A minimum direct gap of 0.62 eV, within 0.06 eV, is targeted for SiGe3 (P6_3mc) by varying the thickness of a hydrogen-capped film with (10-10) faces. All runs were made in GPAW 26.7.0 with LDA. It should be kept in mind that calculations are possible at 3.4, 6.8, 10.2 and 13.6 Å and at no other settings.

Starting at 3.4 Å, the result is 1.70 eV. 10.2 Å was taken next, giving 0.75 eV. This follows because the first run, made at an extreme setting, was too high, so only settings on one side were left. The change was in the right direction but too small, so the next run was made further on, at 13.6 Å. This gives 0.59 eV. The target is reached at 13.6 Å, where 0.59 eV is obtained. This took three runs.